**Tuning the pressure to reach a chosen maximum zone-centre phonon frequency without LO shift in SrO (rock salt)**

Here is the question. At which pressure does the maximum zone-centre phonon frequency without LO shift of SrO (rock salt) reach 267 cm⁻¹, within 5 cm⁻¹? We answer it with r2SCAN calculations in VASP 6.6.1. Nothing between the listed points is computed. The available settings are 0, 5, 10 and 20 GPa.

The search begins at 0 GPa, which gives 217 cm⁻¹. At the extreme setting used first, the computed value is too low. The remaining settings lie on a single side, and 5 GPa is taken next. It gives 246 cm⁻¹.

Draw a straight line through the last two runs. It hits the target at about 8.6 GPa. The nearest setting we can use is 10 GPa, and it gives 270 cm⁻¹. This meets the target 267 cm⁻¹ within the tolerance. No more runs are needed.